We ask at which share of As replaced by P the formation energy of AlGaIn4As6 (Cm) reaches −0.310 eV/atom, within 0.001 eV/atom, and answer this with PBE calculations in VASP. Calculations are available only at the following settings: 0, 16.7, 66.7, 83.3 and 100 %.

We begin at 0 %, where the calculation yields −0.281 eV/atom. A value that is too high at the very end of the range leaves only one direction open. The search accordingly moves to 16.7 %, where the result is −0.282 eV/atom. The last step went in the right direction but not far enough, so the next run goes further, to 66.7 %. It gives −0.294 eV/atom.

That moved toward the target without reaching it. Continuing in the same direction to 83.3 % gives −0.299 eV/atom. The change was in the right direction but too small, so we go on to 100 % and obtain −0.311 eV/atom. That result is close enough to the target, so no further runs are needed. In total the search took five runs. An interpolation between the runs places the exact value of −0.310 eV/atom near 98.6 %.